The maximum atomic spin moment of Nb3VO8 (Pmmm) is to be brought to 1.591 μB, within 0.005 μB, by adjusting the strain along [100] under uniaxial stress. Each setting is calculated with PBEsol using VASP. Calculations are available only at the following settings: -2.4, -1.6, -0.8 and 0 %.

A first calculation at 0 % gives 1.630 μB. With the first value too high at an end of the available range, all remaining settings lie on one side of it. Next comes −0.8 %, at which the result is 1.594 μB. This value is acceptable, being within the tolerance, and the search concludes with two runs in all.